Calculations with DD-r2SCANH+SOC in the unnamed plane-wave code are used to find the biaxial strain in the (10-10) plane at which the minimum direct gap of LaCuO2 (R-3m) comes to 4.566 eV, allowing a deviation of 0.009 eV. These calculations start from structures that had been relaxed with HSE06. The available settings are restricted to -1.6, -0.8, 0, +0.8 and +1.6 %, and no intermediate values can be computed.

Starting at -1.6 %, one obtains 4.430 eV. The search began at a setting at the edge of the range, where the value proved too low. This leaves settings on a single side, of which -0.8 % comes next. Its result is 4.491 eV. A straight line through the last two runs reaches the target at about +0.18 %. The nearest available setting is 0 %, which gives 4.542 eV. Although the change moved toward the target, it fell short, so the search proceeds further, to +1.6 %. The result there is 4.603 eV. Drawing a straight line through the two most recent results, one expects the target at roughly +0.63 %. At +0.8 %, the nearest setting to this, the value is 4.570 eV. This result agrees with the target of 4.566 eV within the tolerance, and the search ends after five runs.